# Determination of the strain along [010] under uniaxial stress at which HfTi3Si4 (Pmmm) attains a specified volume per atom

The aim is a volume per atom of 14.962 Å³ (tolerance 0.009 Å³) for HfTi3Si4 (Pmmm), to be reached by adjusting the strain along [010] under uniaxial stress. All runs are carried out with VASP 6.6.1 at the PBEsol level. Runs are limited to the following settings: -1, 0, +1 and +2 %.

Starting at 0 %, the calculation yields 14.845 Å³. Because stretching a crystal usually gives it more volume, a value that is too low indicates on which side the search should continue. Accordingly, +2 % is tried next, and 14.961 Å³ is obtained. The result agrees with the target, 14.962 Å³, to within the tolerance. The search is therefore stopped.